Using r2SCAN in VASP 6.6.1, we searched for the biaxial strain in the (0001) plane at which the band gap of GaInO3 (R-3) equalled 2.321 eV within 0.009 eV. Calculations were limited to the settings -0.5, 0, +0.5 and +1 %.

At 0 %, the first calculation gave 2.380 eV. Too high, but one run alone did not reveal which way to move. A run at +0.5 % followed and gave 2.316 eV. The value was within the tolerance of the target, which ended the search. Between the runs, interpolation gave about +0.461 % as the setting for exactly 2.321 eV.